The aim is a crystal with a Young's modulus of 43.41 GPa, within 1.00 GPa, chosen from 8 crystals of space group Cc. Candidates are calculated one by one with Stillinger-Weber in LAMMPS 22 Jul 2025. Here is the mean nearest-neighbour distance of each candidate, as found in earlier calculations.

```
candidate   mean nearest-neighbour distance (Å)
Hg3SeS2                                  2.5519
Hg2SeS                                   2.5615
Cd3TeSeS                                 2.5966
Zn3CdHgTe5                               2.6756
Zn4Te3S                                  2.5012
ZnCdHgTe3                                2.6989
ZnCd3HgSe5                               2.5444
ZnHg2Te3                                 2.6976
```

Earlier results for crystals of space group Cc show that those with a larger mean nearest-neighbour distance mostly have a lower Young's modulus. I use this to guide my choice.

Starting with Zn4Te3S, I get 75.46 GPa.

That is too high, so I turn to a crystal with a larger mean nearest-neighbour distance: ZnHg2Te3, at 2.6976 Å. It gives 43.13 GPa.

That meets the target 43.41 GPa within the tolerance, so the search ends with this crystal.